At which share of Ga replaced by Al does the formation energy of Ga5In3As8 (Amm2) reach -0.25 eV/atom, within 0.01 eV/atom? We answer this with PET-OMAD-S calculations in UPET. Our choice is restricted to 0, 20, 60, 80 and 100 %, because these are the only settings at which a run can be done.

The starting run at 60 % comes out at -0.30 eV/atom.
The value is below the target, but one run does not show the direction. So we try 80 %, which gives -0.32 eV/atom.
Since the result moved away from the target, we try the other side at 0 %, which gives -0.25 eV/atom.
This is close enough to -0.25 eV/atom, so the search is complete after three runs.